Using PBE in GPAW 26.7.0, we calculate the ionisation energy of 12 films with (10-10) faces one by one until a value of 5.52 eV, within 0.10 eV, is found. Structural relaxation had been carried out with PBEsol before the present calculations. Earlier calculations give the band gap for every candidate, as listed in the following table.

```
candidate         crystal structure                     film  band gap (eV)
Ga4InN5(10-10)                    –  14 Å, In at the surface          0.600
Ga3Sb2As(10-10)                   –  11 Å, As at the surface          0.606
NaSnSb(10-10)                P6_3mc                    3.7 Å          0.574
AlP(10-10)                 wurtzite                   13.4 Å          1.742
Zn2TeS(10-10)                     –    7 Å, S at the surface          1.921
Ga3SbAs2(10-10)                   –  10 Å, Sb at the surface          0.285
WTeO6(10-10)                    R-3                    5.9 Å          1.790
ScGa2InO6(10-10)              P-3m1                    8.6 Å          1.881
GaP(10-10)                 wurtzite                   13.3 Å          1.360
Li3N(10-10)                  P6/mmm                   15.6 Å          0.905
ZnO(10-10)                 wurtzite                   11.2 Å          0.913
Ga3As2P(10-10)                    –   10 Å, P at the surface          1.221
```

The choice of candidates follows a trend from earlier results for films with (10-10) faces: a larger band gap mostly comes with a higher ionisation energy.

Zn2TeS(10-10) is calculated first and gives an ionisation energy of 5.90 eV. This is above the target, so a crystal with a smaller band gap is next: AlP(10-10), with 1.742 eV. It gives 5.70 eV. To lower the result, we select GaP(10-10), with a smaller band gap of 1.360 eV. Its value is 5.23 eV. No untried candidate has a band gap in the interval from 1.360 eV to 1.742 eV, which is where the results and the search rule locate the wanted crystal. The search therefore stops here. The nearest result was that of AlP(10-10), 5.70 eV.